Li4PCl (R-3m): biaxial strain in the (0001) plane required for a target mean nearest-neighbour distance

We seek the biaxial strain in the (0001) plane at which the mean nearest-neighbour distance of Li4PCl (R-3m) reaches 2.4271 Å within 0.0030 Å, using calculations with PBEsol in VASP. Runs exist for -4.5, -3, -1.5 and 0 % and for no other setting.

The calculation at 0 % comes first and gives 2.4335 Å. The current value is too high, and stretching a crystal usually moves its atoms apart. Accordingly, -3 % is tried next and yields 2.4056 Å. The target lies between the results at -3 % and 0 %, so the next run is at -1.5 %, between them. It gives 2.4195 Å. Between the neighbouring settings -1.5 % and 0 % the result passes the target of 2.4271 Å, yet neither run is within tolerance. The nearest result is 2.4335 Å, from 0 %. Interpolating linearly gives about -0.7 % for the target.